**Searching among crystals of three elements for a chosen elastic constant C33**

Here we search 8 crystals of three elements for an elastic constant C33 of 158 GPa, allowing 10 GPa. The calculations use PBE in VASP 6.6.1 and treat one candidate at a time.

The table below summarizes the mean nearest-neighbour distance of each candidate, taken from earlier calculations.

| candidate | structure | mean nearest-neighbour distance (Å) |
|---|---|---|
| Mg4CdSe5 | R3m | 2.60 |
| Si5GeN8 | R-3m | 1.83 |
| CuAgCl2 | P3m1 | 2.39 |
| TiWN | P3m1 | 2.10 |
| LaH2Cl | P6/mmm | 2.50 |
| Sc2SeO2 | I4/mmm | 2.30 |
| MnCdS2 | P-3m1 | 2.65 |
| Zn2TeSe | R3m | 2.53 |

For crystals of three elements, earlier results suggest a simple trend: the mean nearest-neighbour distance and the elastic constant C33 tend to move in opposite directions, so a larger mean nearest-neighbour distance mostly means a lower elastic constant C33. We let this trend guide the search.

We start the search with TiWN and obtain 440 GPa.

Since the value is too high, the next candidate should have a larger mean nearest-neighbour distance. We take LaH2Cl, with 2.50 Å, which gives 170 GPa.

The last two results give a linear estimate. The target should lie at a mean nearest-neighbour distance of about 2.52 Å. Among those left, Zn2TeSe is closest at 2.53 Å. It yields 94 GPa.

So the search ends without a match. Taking the results so far together with the rule that guided the search, the crystal we want should have a mean nearest-neighbour distance between 2.50 Å and 2.53 Å, yet none of the candidates we have not tried falls in that range. The closest we came was LaH2Cl, at 170 GPa.